### Biaxial strain in the (010) plane as a means of setting the density of states near the Fermi level of TaFePb2O6 (Pmm2)

This section determines the biaxial strain in the (010) plane at which TaFePb2O6 (Pmm2) attains a density of states near the Fermi level of 0.266 states/eV per atom, within 0.001 states/eV per atom, using PBEsol calculations carried out in GPAW 26.7.0 with local orbitals. Before these calculations, all structures were relaxed with PBE. Calculations are available at -2, -1, 0, +1 and +2 % and at no other settings.

We begin at 0 %, where the calculation yields 0.243 states/eV per atom.

The value falls short of the target, but one run alone does not reveal which way the setting should change. A second run at -1 % gives 0.266 states/eV per atom. Thus -1 % is the setting sought, with a value of 0.266 states/eV per atom, found after two runs.